From 11 films that contain gallium, a crystal is to be identified whose ionisation energy is 4.71 eV, within 0.07 eV. The ionisation energy is obtained one candidate at a time from LDA calculations in GPAW 26.7.0. The values of band gap from earlier calculations are collected in the following table.

```
candidate	crystal structure	film	band gap (eV)
AlGaO3(001)	C2/m	11.0 Å	1.53
GaTlSe2(100)	I4/mcm	7.8 Å	0.73
AlGa2In2As5(010)	Cm	8.2 Å	0.97
GaAuTe2(11-20)	P3m1	4.4 Å	1.40
Al3GaSbAs3(010)	Cm	10.2 Å	0.59
GaInSb2(11-20)	P3m1	6.6 Å	0.43
GaInSbAs(11-20)	R3m	4.3 Å	1.31
Ga2InSb3(100)	I-4m2	8.7 Å	0.45
Ga2O3(0001)	R-3c	4.5 Å	2.28
GaSb(110)	zinc blende	17.1 Å	0.43
AlGa2Sb3(11-20)	P3m1	4.3 Å	1.08
```

Among films that contain gallium, a larger band gap has in earlier results mostly gone with a higher ionisation energy, and the search is guided accordingly.

1. For GaSb(110), the first candidate, the calculation gives 4.53 eV.
2. The result lies below the target. The next choice is therefore Al3GaSbAs3(010), whose band gap of 0.59 eV is larger. Its result is 5.27 eV.
3. The last two results, joined by a straight line, point to a band gap of about 0.47 eV. The nearest candidate left is Ga2InSb3(100) (0.45 eV), which gives 4.68 eV.

This crystal is therefore the one sought, and the search ends.